**Target longitudinal speed of sound in crystals of space group Imm2: candidate search**

Target: a longitudinal speed of sound of 7.001 km/s, within 0.200 km/s, among 11 crystals of space group Imm2. Candidates are calculated one at a time with SevenNet-0 in SevenNet 0.13.0. Mean nearest-neighbour distance from earlier calculations, by candidate:

| candidate | mean nearest-neighbour distance (Å) |
|---|---|
| Ga2InSb3 | 2.726 |
| Ti2NbSnO8 | 2.003 |
| Hf2SiC | 2.243 |
| TaNbAsP | 2.561 |
| AlGa3InN5 | 1.977 |
| YScGaN3 | 2.217 |
| Sc2Al2GaP5 | 2.411 |
| ZnHg2Te2S | 2.659 |
| MgHg2Te2S | 2.707 |
| TaNb3N4 | 2.179 |
| GaIn4As4P | 2.599 |

Guide for the choice: in earlier results on crystals of space group Imm2, those with a larger mean nearest-neighbour distance mostly had a lower longitudinal speed of sound.

Ti2NbSnO8 is calculated first: 7.462 km/s. A candidate with a larger mean nearest-neighbour distance should bring the value down. The next one is YScGaN3, whose mean nearest-neighbour distance is 2.217 Å, and it gives 7.019 km/s. With a target of 7.001 km/s, this crystal meets the criterion, and no further crystals are needed.